### The density of states near the Fermi level of crystals that contain titanium: a screening for a specified value

From a set of 13 crystals that contain titanium, a crystal with a density of states near the Fermi level of 0.423 states/eV per atom, within 0.050 states/eV per atom, is to be found. For this, PBE calculations in SIESTA are carried out on one candidate after another.

The volume per atom of each candidate is known from earlier calculations and is listed below.

| candidate | volume per atom (Å³) |
|---|---|
| Ti4MoN5 (R-3m) | 9.76 |
| TiTa (P4/mmm) | 17.99 |
| TiPbN2 (R-3m) | 13.37 |
| TiTaO4 (P-4m2) | 10.51 |
| TiNbAl5W (P4/mmm) | 16.11 |
| ScTi6Mo (P-6m2) | 17.69 |
| TiTaSiC (R3m) | 13.71 |
| TiNb2N3 (P-6m2) | 10.62 |
| TiNbN2 (P4/mmm) | 10.31 |
| Ti4TaC5 (I4/mmm) | 10.45 |
| TiMo2 (Fmmm) | 16.02 |
| TiMoN (Cmmm) | 12.41 |
| HfTiN2 (Pmmn) | 10.84 |

For crystals that contain titanium, the density of states near the Fermi level is mostly higher where the volume per atom is larger, according to earlier results. This relation informs the selection.

Beginning with TiTaSiC, the calculation yields a density of states near the Fermi level of 0.595 states/eV per atom. To bring the result down, a candidate with a smaller volume per atom is needed. The next calculation is for TiMoN, with a volume per atom of 12.41 Å³, and gives 0.784 states/eV per atom. Against the expected tendency, TiMoN takes the result further from the target. The volume per atom evidently does not determine the outcome alone, and the search goes on. Since the value exceeds the target, the next candidate should have a smaller volume per atom. The calculation for Ti4MoN5, whose volume per atom is 9.76 Å³, gives 0.446 states/eV per atom. The crystal thus meets the target of 0.423 states/eV per atom, and the search concludes.